# Search over pressure for a target lattice parameter c of B5As3N2 (Imm2)

The question here is at which pressure the lattice parameter c of B5As3N2 (Imm2) comes within 0.005 Å of 4.356 Å. I answered it with PBE calculations in VASP 6.6.1. Only the settings 0, 4, 8, 12 and 16 GPa are open to calculation here.

My first run was at 0 GPa, and the result is 4.387 Å.

So far the value is too high. Since pressure usually shortens the lattice parameters, I moved to 4 GPa, which gives 4.358 Å.

I stopped here: 4 GPa gives 4.358 Å, which meets the target.